At which pressure does the band gap of LiGe2BiO6 (P4/mmm) come to 1.118 eV, within 0.040 eV? We answer this with PBE runs in the unnamed plane-wave code. We can run the calculations only at 0, 3, 6, 9 and 12 GPa.

We begin with 0 GPa, which yields 0.535 eV.

The first run sits at an end of the available settings and comes out too low. That leaves settings on one side only. Next is 3 GPa, which gives 0.734 eV.

The linear estimate from the last two runs points to 8.8 GPa. We run at 9 GPa, the closest setting we have, and get 1.105 eV.

The result falls within the tolerance, and the search ends.